**Dependence of the mean nearest-neighbour distance of Ta2Mo2CN3 (P3m1) on strain along [0001] under uniaxial stress, with a search for a set value**

This section determines the strain along [0001] under uniaxial stress at which the mean nearest-neighbour distance of Ta2Mo2CN3 (P3m1) reaches 2.1865 Å, within 0.0005 Å. The answer is obtained from PBEsol calculations in VASP 6.6.1. The available runs are restricted to the settings -1, -0.5, 0, +0.5 and +1 %.

Starting at 0 %, the calculation returns 2.1838 Å.

As the current value is too low and stretching a crystal usually moves its atoms apart, the search moves to +1 %. The result there is 2.1890 Å.

Drawing a straight line through the two most recent results gives about +0.52 % for the target. The run at +0.5 %, the nearest available setting, gives 2.1864 Å.

The value is within the tolerance of the target, so the search stops here, after three runs in total.